The aim is to find the biaxial strain in the (100) plane at which the volume per atom of NiB (Cmcm) reaches 7.72 Å³, within 0.01 Å³. Calculations with r2SCAN in the unnamed code are used. Only the settings -3.6, -2.4, -1.2 and 0 % are accessible to the calculations.

At -3.6 %, the first run yields 7.63 Å³. The value so far is too low. Since stretching a crystal usually gives it more volume, the next setting is -1.2 %, which gives 7.81 Å³. By linear estimate from the last two runs, the target lies at about -2.4 %. The run at -2.4 %, the nearest setting available, gives 7.72 Å³. With the target of 7.72 Å³ met within tolerance, no further run is needed. The search took three runs.